The question is at which biaxial strain in the (11-20) plane the in-plane stress of ZrHfN2 (P-6m2) reaches 14.3 GPa, within 2.0 GPa. I answer it with PET-MAD-S 1.6 calculations in UPET. The set of settings I can compute is fixed to -3, -1.5, +1.5 and +3 %, and no other setting can be checked.

I begin with a run at +1.5 % and obtain 8.0 GPa. So far the value is too low. It is known that more stretching needs more tensile stress. I therefore choose +3 % as the next setting and obtain 15.3 GPa. With this the target is met, and I close the search after two runs. Interpolating between the runs, I would expect exactly 14.3 GPa at about +2.79 %.